# Volume per atom of GaAlAs2 (P-4m2) as a function of pressure

Question: at which pressure does the volume per atom of GaAlAs2 (P-4m2) reach 22.80 Å³, within 0.05 Å³? We answer this with GFN1-xTB calculations in tblite 0.8.0. Only the settings 0, 1, 2 and 3 GPa are available for runs.

Run 1 is at 3 GPa and gives 21.84 Å³. The search stands at a value that is too low. It is known that pressure lowers the volume per atom. Following that, the next setting is 2 GPa. It gives 22.13 Å³. From a linear estimate, the target lies at about -0.3 GPa. We pick 0 GPa, the nearest available setting, and get 22.80 Å³. That is close enough to 22.80 Å³. We stop after three runs.